Screening of crystals of space group Pmm2 for a chosen value of the minimum direct gap

This search targets a minimum direct gap of 2.65 eV (within 0.10 eV) among 14 crystals of space group Pmm2. I calculate candidates one by one with HSE06 in VASP 6.6.1. The structures used here had been relaxed beforehand with r2SCAN, a different method. Below, the candidates are listed with their mean atomic mass, which is already known.

| candidate | mean atomic mass (u) |
|---|---|
| Zn3CdTe4 | 102.4 |
| BaSrTi2O6 | 41.7 |
| Sr2ZrTiO6 | 41.0 |
| GaIn3P4 | 67.3 |
| AlGa2InSb4 | 96.0 |
| Zn8Te7Se | 93.5 |
| SrPbPBr | 101.4 |
| TaPb2BiO6 | 90.0 |
| BaPbPBr | 113.9 |
| NaAlTeS | 52.4 |
| Cd8Te7Se | 117.0 |
| BaHf2PbO6 | 79.8 |
| MgTi2PbO6 | 42.3 |
| TaVO5 | 44.6 |

Since earlier results for crystals of space group Pmm2 mostly pair a higher mean atomic mass with a smaller minimum direct gap, I use the mean atomic mass to pick which candidate to try. BaPbPBr is calculated first and gives 1.63 eV. The value lies below the target, so I select TaPb2BiO6, with a lower mean atomic mass of 90.0 u. I find 2.66 eV. I therefore take this crystal as the one I was looking for, since its result meets the target within the tolerance. In total I made two runs.